Search over strain along [100] under uniaxial stress for a target mean nearest-neighbour distance of Si3Ge3Sn2 (Cm)

The aim is a mean nearest-neighbour distance of 2.456 Å for Si3Ge3Sn2 (Cm), within 0.001 Å, and the strain along [100] under uniaxial stress needed for it is determined by calculation (PBEsol, VASP). Only the settings -2, -1, 0, +1 and +2 % are available for the runs.

A first run was made at 0 %, giving 2.442 Å. The value obtained so far is too low. Since stretching a crystal usually moves its atoms apart, the next run is made with +1 %, which gives 2.448 Å.

A straight line through the last two runs reaches the target at about +2.3 %. The nearest available setting, +2 %, was run next and gave 2.456 Å. The result lies within the tolerance of the target, and no further runs are made. In total, three runs were required.

A summary of all runs is given below, arranged in the order of their execution.

| strain (%) | mean nearest-neighbour distance (Å) |
|---|---|
| 0 | 2.442 |
| 1 | 2.448 |
| 2 | 2.456 |